# RbCl (CsCl type): adjusting strain along [110] under uniaxial stress to reach a set minimum direct gap

The question was at which strain along [110] under uniaxial stress the minimum direct gap of RbCl (CsCl type) reaches 4.95 eV, within 0.01 eV. We answered it with PBEsol calculations in GPAW. The possible settings were 0, +1.2, +2.4 and +3.6 %, and runs were restricted to these.

The first run, at 0 %, gave 5.06 eV. After the first run at the end of the range gave too high a value, the only settings left were on one side of it. We ran +2.4 % next. The result was 4.98 eV.

Drawing a straight line through the last two results put the target near +3.3 %. The closest setting we could use was +3.6 %. It gave 4.95 eV. This was close enough to 4.95 eV, which ended the search after three runs.